**Screening crystals of space group P4/mmm for a given mean nearest-neighbour distance**

The goal is a crystal with a mean nearest-neighbour distance of 2.811 Å. A deviation of up to 0.020 Å is accepted. There are 8 crystals of space group P4/mmm to choose from. We calculate them one by one with MACE-MPA-0 in MACE. For all candidates, the mean atomic mass is known in advance. It is given below.

| candidate | mean atomic mass (u) |
|---|---|
| SrSc2TiO6 | 32.14 |
| CoNiSn4 | 98.74 |
| BaHfIn2O6 | 64.15 |
| V3Zn8Pd | 65.19 |
| TaAl | 103.97 |
| Ta3GaRu2 | 135.79 |
| Ba2NbRuO6 | 56.46 |
| KLaTiRuO6 | 42.29 |

In earlier results for crystals of space group P4/mmm, the mean atomic mass and the mean nearest-neighbour distance mostly rise together. A higher mean atomic mass thus points to a larger mean nearest-neighbour distance. This guides the choice. The first candidate is CoNiSn4. Its mean nearest-neighbour distance comes out at 2.694 Å. Since the result is too low, TaAl comes next. Its mean atomic mass of 103.97 u is higher. The calculation gives 2.819 Å. This meets the target of 2.811 Å, so the search ends here.